A crystal with the wanted band gap among crystals that contain selenium

Using VASP 6.6.1 with PBE+D3(BJ), I went through 12 crystals that contain selenium one at a time to find one with a band gap of 0.245 eV, within 0.060 eV. All structures come from an earlier relaxation with PBE. Here is the known mean atomic mass for every candidate:

```
candidate,structure,mean atomic mass (u)
Hg4SeS3,P3m1,122.19
ZnHg2SeS2,P3m1,101.61
ZnSe2,Pa-3,74.44
In2CuAgSe2S2,P-4,77.89
Zn3TeSeS,Cm,72.46
K3GaSe3,P2_1/c,60.56
Zn3Cd3Te4Se2,P3m1,100.14
Cd5Te2SeS2,I-4m2,96.03
GaAuGeTe2Se2,C2,107.50
NaLiSeS,P3m1,35.24
Cd4SeS3,P3m1,78.10
Zn4SeS3,P3m1,54.58
```

The choice leans on earlier results for crystals that contain selenium, where a higher mean atomic mass has mostly meant a smaller band gap.

Starting with Zn3TeSeS, the calculated band gap is 0.971 eV. The result is above the target, so the next candidate should have a higher mean atomic mass. ZnHg2SeS2 has 101.61 u and comes out at 0.000 eV. A linear estimate from the two most recent results suggests a mean atomic mass of approximately 94.25 u. The nearest remaining candidate is Cd5Te2SeS2, with 96.03 u, which yields 0.386 eV. The last two results, joined by a straight line, point to a mean atomic mass of about 98.07 u. Among the candidates left, Zn3Cd3Te4Se2 is nearest, with 100.14 u, and gives 0.205 eV. So this crystal is the one, and no further candidates need checking.